At what pressure does Al3As2P (Imm2) have a minimum optical phonon frequency of 64 cm⁻¹, within 1 cm⁻¹? Calculations with GFN1-xTB in tblite 0.8.0 answer this. Runs exist for 0, 1.5, 3 and 6 GPa only.

Starting at 0 GPa yields 68 cm⁻¹. Too high a value at the very first setting, which lies at one end of the range, leaves settings on one side only. Of these, 3 GPa is tried next and gives 60 cm⁻¹.

A straight line through the last two runs reaches the target at about 1.5 GPa. The nearest available setting is 1.5 GPa, which gives 64 cm⁻¹. That result meets the target of 64 cm⁻¹ within the tolerance, so no further runs are needed.